Screening crystals of space group Pmmn for a target formation energy

Question: which of 9 crystals of space group Pmmn reaches a formation energy of -2.10 eV/atom, to within 0.06 eV/atom? Candidates are run one after another with r2SCAN in VASP.

Here is the mean nearest-neighbour distance for each candidate, taken from earlier calculations.

```
candidate  mean nearest-neighbour distance (Å)
AlNi                                      2.46
TaNi3                                     2.50
Ti2NbN3                                   2.12
TiVSiGe                                   2.52
YScN2                                     2.31
TiAl2                                     2.80
VNi3                                      2.46
NbNi3                                     2.51
Cs3AuGe4                                  2.97
```

Among crystals of space group Pmmn, a larger mean nearest-neighbour distance has mostly gone with a higher formation energy in earlier results, and the search uses that as a guide.

Starting with TaNi3, we get -0.33 eV/atom. The result is above the target, so the next candidate should have a smaller mean nearest-neighbour distance. YScN2, with 2.31 Å, comes out at -2.07 eV/atom. That matches the target of -2.10 eV/atom, so the search ends here.